**Searching among crystals with the rutile structure that contain oxygen for a given lattice parameter a**

Which of the 8 crystals with the rutile structure that contain oxygen has a lattice parameter a of 4.99 Å, within 0.02 Å? We calculate the lattice parameter a of one candidate after another with LAK in VASP.

For each candidate, the mean atomic mass is known in advance, as the following table shows.

| candidate | mean atomic mass (u) |
|---|---|
| SnO2 | 50.2 |
| WO2 | 71.9 |
| TaO2 | 71.0 |
| PbO2 | 79.7 |
| SiO2 | 20.0 |
| MoO2 | 42.6 |
| TiO2 | 26.6 |
| GeO2 | 34.9 |

For crystals with the rutile structure that contain oxygen, earlier results indicate that the mean atomic mass and the lattice parameter a mostly rise together, with a higher mean atomic mass going with a larger lattice parameter a. We let this guide the search.

We start with TiO2 and obtain a lattice parameter a of 4.63 Å. The value is too low. A higher mean atomic mass should help, so we take SnO2, whose mean atomic mass is 50.2 u, and obtain 4.79 Å. Taking the last two results as points on a straight line places the target at a mean atomic mass near 79.7 u. With 79.7 u, PbO2 is the nearest remaining candidate. It gives 5.03 Å. The linear estimate from the last two results is a mean atomic mass of roughly 74.8 u. Among those left, WO2, at 71.9 u, is nearest, and its calculation gives 5.01 Å. The search is thus finished after four runs, since this crystal is the one we set out to find.